This example asks at which share of S replaced by Se the lattice parameter a of SnS2 (Fd-3m) equals 10.8805 Å, to within 0.0200 Å. We answer it by calculations in the unnamed plane-wave code with r2SCAN. Calculations are available only at the following settings: 0, 25, 62.5, 87.5 and 100 %.

The first run, at 0 %, gives 10.4360 Å. Since the first run already sat at one end of the range of settings and its value was too low, the remaining candidates all lie on one side of it. Of these, 25 % comes next, and it gives 10.5648 Å. A linear estimate from the last two runs puts the target at about 86 %. The nearest setting we can use is 87.5 %, and it gives 10.8758 Å. With this, the target of 10.8805 Å is met within the tolerance, and the search is complete.